Which pressure yields a change in volume per atom of -2.016 % (within 0.200 %) for YTaO4 (P-4m2)? We answer with PBEsol calculations in VASP. The set of possible settings consists of 2.5, 5, 7.5 and 10 GPa and nothing in between.

We start at 7.5 GPa and obtain -3.594 %. This falls short of the target, and one point cannot tell the direction. A second run at 2.5 GPa gives -1.285 %.

A linear estimate puts the target at about 4.1 GPa. The closest available setting is 5 GPa, which yields -2.477 %. Neither 2.5 GPa nor 5 GPa gives a result within the tolerance, although the target -2.016 % lies between them and no setting exists in between. The best available choice is 5 GPa, with -2.477 %. A linear estimate puts the target near 4.0 GPa.

The following table collects the runs in the sequence in which they are carried out.

```
pressure (GPa)	change in volume (%)
7.5	-3.594
2.5	-1.285
5	-2.477
```